Which of the crystals that contain ruthenium had the wanted net spin moment per atom

To find which of 12 crystals that contain ruthenium reached a net spin moment per atom of 1.43 μB, within 0.02 μB, candidates were calculated singly with r2SCAN in VASP. The mean nearest-neighbour distance of the candidates had been calculated before, and the values appear in the table below.

```
candidate   structure  mean nearest-neighbour distance (Å)
Sr2TiRuO6        I4/m                                 2.11
Sr2ZrRuO6        I4/m                                 2.13
GdRu2Pb2       I4/mmm                                 2.80
BaSrRu2O6      P4/mmm                                 2.15
NbRuO4           Cmmm                                 2.00
Ba2RuBiO6       Fm-3m                                 2.20
Co4RuMo3           C2                                 2.39
CuRu2Sn       Heusler                                 2.67
Sr3Zr2RuO9     P4/mmm                                 2.19
AlRuBi2O6        R-3m                                 2.00
FeRu7           Fm-3m                                 2.67
NaLaRu2O6      P4/mmm                                 2.10
```

Previous calculations on crystals that contain ruthenium had shown a tendency for the net spin moment per atom to be larger when the mean nearest-neighbour distance was larger. That tendency guided which candidate came next.

First came FeRu7, and its net spin moment per atom turned out to be 0.25 μB.

Too low, and the search moved to a larger mean nearest-neighbour distance, choosing GdRu2Pb2 (2.80 Å), which gave 1.43 μB.

The match was close enough to 1.43 μB, and the search among the crystals ended with this one.